The question here is which of 12 crystals of space group P4/mmm has a net spin moment per atom of 1.04 μB, within 0.07 μB. The net spin moment per atom is calculated with PBE in FLEUR MaX-R8.1, one candidate at a time. The structures used here come from an earlier relaxation with PBEsol, not with the method used for these values.

We already have the density of states near the Fermi level of each candidate from earlier calculations. I have listed them here:

| candidate | DOS within 0.2 eV of the Fermi level (states/eV per atom) |
|---|---|
| Mn2ZnNi | 0.6 |
| Nb2CrFe | 0.7 |
| Mn3NiN | 0.8 |
| La2NiSiO6 | 0.2 |
| FeNi3 | 1.2 |
| Ga3Co2Ir | 0.4 |
| TiNbCo2 | 1.0 |
| TaNb2VN4 | 0.5 |
| BaMnAu2 | 0.7 |
| Mn2NiPt | 0.7 |
| BaHfFe2O6 | 0.5 |
| Fe2Co4GePb | 0.7 |

For crystals of space group P4/mmm, earlier results suggest that the density of states near the Fermi level and the net spin moment per atom mostly rise together: a higher density of states near the Fermi level tends to mean a larger net spin moment per atom. I chose the candidates with this in mind. The first candidate was Ga3Co2Ir, with a net spin moment per atom of 0.10 μB. The value is too low, so the next choice was Mn3NiN, whose density of states near the Fermi level is higher at 0.8 states/eV per atom. It came out at 0.93 μB. From the two latest results, a straight line suggests a density of states near the Fermi level of roughly 0.9 states/eV per atom. Among the remaining candidates, TiNbCo2 is closest with 1.0 states/eV per atom. Its result was 0.66 μB. Against the rule of thumb, TiNbCo2 took the result further from the target. So the density of states near the Fermi level is only part of the picture, and the search continues. Since the result is below the target, I moved to a higher density of states near the Fermi level and took FeNi3 (1.2 states/eV per atom), which gave 1.08 μB. Since that is close enough to 1.04 μB, this crystal is the one the search was meant to find, and the search ends after four runs.